This search aims to identify, among 12 crystals of three elements, one whose elastic constant C44 equals 39 GPa within 3 GPa. The elastic constant C44 of each candidate is computed individually with PBEsol in Quantum ESPRESSO 7.5.

The volume per atom of each candidate is known from earlier calculations and is listed below.

```
candidate	structure	volume per atom (Å³)
KNbO2	P6_3/mmc	12.4
La3PbC	Pm-3m	27.7
ZrInNi2	Heusler	15.1
AlIn2As3	P-3m1	21.1
Cd4SeS3	P-43m	25.6
SrCa2N2	P-3m1	18.1
LiIO3	P6_3	12.7
Cd2HgTe3	P3m1	34.5
Na3LiBr4	P-43m	32.0
CaCo2Ge2	I4/mmm	15.6
AlAuS2	R-3m	19.1
SrZn2N2	P-3m1	13.2
```

For crystals of three elements, the elastic constant C44 is mostly lower where the volume per atom is larger, according to earlier results. This relation informs the selection. The search starts with Cd2HgTe3, for which the calculation gives 12 GPa. Because the result lies below the target, the choice falls on a crystal with a smaller volume per atom, namely La3PbC (27.7 Å³). The calculated value is 37 GPa. This crystal is therefore the one sought, and the search ends here.